# Biaxial strain in its plane needed to reach a target electron affinity in SnS2 (single layer)

The task is to find the biaxial strain in its plane at which SnS2 (single layer) has an electron affinity of 5.24 eV, to within 0.01 eV. The calculations use SCAN in VASP. Keep in mind that runs exist only for 0, +1, +2 and +3 %, so the answer must be one of these settings.

A first calculation at 0 % yields 5.19 eV. Run one used an extreme setting and fell short of the target. With only one direction left to try, +1 % came next and gave 5.24 eV. This is within the tolerance, so the search ends here.